**Finding the biaxial strain in its plane at which ZrAsBr (single layer) reaches a target minimum optical phonon frequency**

The aim of this numerical experiment is to find the biaxial strain in its plane at which the minimum optical phonon frequency of ZrAsBr (single layer) reaches 89.2 cm⁻¹, within 0.4 cm⁻¹, using PET-MAD-S 1.6 calculations in UPET. Runs are available at 0, +1, +2 and +4 % and at no other setting.

At 0 %, the starting point of the search, the result is 92.9 cm⁻¹.

The extreme setting used in the first run produced a value that was too high, which leaves only one side of the range open. The run with +2 % follows and gives 89.4 cm⁻¹.

The target of 89.2 cm⁻¹ is thus met within the tolerance, which concludes the search.